Among 12 antimony-doped crystals, which one has a substitution energy of 1.09 eV to within 0.20 eV? I find out by calculating candidates one by one with r2SCAN, in VASP. Earlier calculations give the following values of distance to the site's neighbours for the candidates.

```
candidate   crystal structure                      defect  mean distance to neighbours (Å)
NbO                     Pm-3m  Sb-doped, cell of 24 atoms                            2.262
Be2SiGeP4                 I-4  Sb-doped, cell of 32 atoms                            2.436
Zr2HfTiO8                 I-4  Sb-doped, cell of 48 atoms                            2.015
Ge4SnC                   P3m1  Sb-doped, cell of 24 atoms                            2.596
Nb3Sn                   Pm-3n  Sb-doped, cell of 32 atoms                            2.951
Si3Ge2C                  P3m1  Sb-doped, cell of 24 atoms                            2.507
Zn2TeSe                   R3m  Sb-doped, cell of 28 atoms                            2.930
Cs2AgBiBr6              Fm-3m  Sb-doped, cell of 40 atoms                            2.807
Mg2ZnO3                 P-3m1  Sb-doped, cell of 36 atoms                            2.295
ZrSiS                  P4/nmm  Sb-doped, cell of 24 atoms                            2.775
SrAlSi                  P-6m2  Sb-doped, cell of 24 atoms                            2.646
CdCu2SnSe4              I-42m  Sb-doped, cell of 32 atoms                            2.680
```

For antimony-doped crystals, earlier results show that a lower substitution energy mostly comes with a larger distance to the site's neighbours. This guides my choice among the candidates.

Sb-doped Be2SiGeP4 comes first and gives 1.49 eV. The value exceeds the target. Next comes Sb-doped Si3Ge2C, with a larger distance to the site's neighbours of 2.507 Å, and it gives 1.20 eV. This crystal meets the target of 1.09 eV, so the search ends here.